Matching a target effective hole mass within a set of crystals that contain zinc

Here the aim was an effective hole mass of 0.45 mₑ, within 0.01 mₑ, among 11 crystals that contain zinc. Each candidate was calculated in turn at the r2SCAN+rVV10 level in VASP. For the geometries, we relied on an earlier relaxation with r2SCAN.

The minimum direct gap of each candidate, known from earlier calculations, is listed in the following table.

<table>
<tr><th>candidate</th><th>structure</th><th>minimum direct gap (eV)</th></tr>
<tr><td>ZnCd2HgS4</td><td>P3m1</td><td>1.011</td></tr>
<tr><td>TiZnN2</td><td>P3m1</td><td>1.642</td></tr>
<tr><td>ZnGa4CdSe8</td><td>C2</td><td>1.891</td></tr>
<tr><td>ZnCd5SeS5</td><td>P2</td><td>1.476</td></tr>
<tr><td>CdZnS2</td><td>Ima2</td><td>1.849</td></tr>
<tr><td>ZnCdSeS</td><td>P3m1</td><td>1.239</td></tr>
<tr><td>ZnCd2HgSe4</td><td>P3m1</td><td>0.495</td></tr>
<tr><td>ZnCd2HgTe4</td><td>P3m1</td><td>0.634</td></tr>
<tr><td>ZnCdSe2</td><td>P-4m2</td><td>1.245</td></tr>
<tr><td>MgZn7Se2S6</td><td>P3m1</td><td>2.116</td></tr>
<tr><td>ZnSiN2</td><td>Pna2_1</td><td>4.154</td></tr>
</table>

Among crystals that contain zinc, a larger minimum direct gap has mostly gone with a larger effective hole mass in earlier results. The search was guided by this relation.

The first candidate, TiZnN2, gives an effective hole mass of 0.43 mₑ.

Next, CdZnS2 was chosen for its larger minimum direct gap of 1.849 eV, since the previous value was too low. It yields 0.41 mₑ.

Moving away from the target, the result of CdZnS2 shows that the minimum direct gap is not the only relevant factor. We continued with further candidates. With the value below the target, we turned to ZnGa4CdSe8, whose minimum direct gap is larger at 1.891 eV, giving 0.37 mₑ.

For ZnGa4CdSe8, the value departs from the target despite the rule of thumb, showing that the minimum direct gap is not all that matters. We proceeded with the search. Next, MgZn7Se2S6 was chosen for its larger minimum direct gap of 2.116 eV, since the previous value was too low. It yields 0.45 mₑ.

Since its value matches the target of 0.45 mₑ within the tolerance, this crystal is the one that was looked for.